Among 11 crystals that contain zinc, which one has a formation energy of -0.39 eV/atom, within 0.09 eV/atom? We calculate the formation energy one candidate at a time with SevenNet-0 in SevenNet.

Earlier calculations provide the volume per atom for all of the candidates, collected in this table:

| candidate | structure | volume per atom (Å³) |
|---|---|---|
| Zn3CdO4 | P3m1 | 13.47 |
| ScZn3InO6 | R3m | 12.90 |
| ZnPt3S4O2 | Amm2 | 16.04 |
| Mg3ZnCdO5 | Cm | 13.14 |
| MgZnO2 | Pmmn | 9.91 |
| ZnCrAlFe | P4mm | 12.78 |
| Sc2ZnO4 | spinel | 12.28 |
| Zn6As3P | R-3m | 20.51 |
| ZnF2 | Pbcn | 12.03 |
| ZnNiTe2 | R3m | 26.22 |
| ZnCdTe2 | R-3m | 26.44 |

Earlier results for crystals that contain zinc show that a larger volume per atom mostly goes with a higher formation energy, and we use that to pick the next candidate. First up is Sc2ZnO4, which gives -2.94 eV/atom. The value is too low. The next choice is therefore ZnCdTe2, which has a larger volume per atom of 26.44 Å³, and its result is -0.26 eV/atom. The linear estimate from the last two results is a volume per atom of about 25.75 Å³. Of those left, ZnNiTe2 is nearest, with 26.22 Å³, and it comes out at -0.28 eV/atom. We're above the target, so we pick Zn6As3P, whose volume per atom of 20.51 Å³ is smaller. That gives -0.03 eV/atom. For Zn6As3P the rule of thumb fails, and the result drifts away from the target. So the volume per atom isn't everything, and we carry on. We're above the target, so we pick ZnPt3S4O2, whose volume per atom of 16.04 Å³ is smaller. That gives -0.34 eV/atom. That matches the target of -0.39 eV/atom, so this is the crystal the search was after.